The volume per atom of AlGa2InO6 (P-3m1) depends on the biaxial strain in the (10-10) plane. We look for the biaxial strain in the (10-10) plane that gives 11.144 Å³, within 0.020 Å³. For this we run PBE calculations in VASP 6.6.1. The runs are limited to -1.5, -0.75, 0, +0.75 and +1.5 %.

We start at 0 %. The result is 11.059 Å³. Our value is too low. It is known that stretching a crystal usually gives it more volume. This points to +1.5 % as the next setting. With +1.5 %, the value is 11.219 Å³. A straight line through the last two runs reaches the target at about +0.80 %. The nearest available setting is +0.75 %. It gives 11.138 Å³. The value lies within the tolerance. We stop after three runs.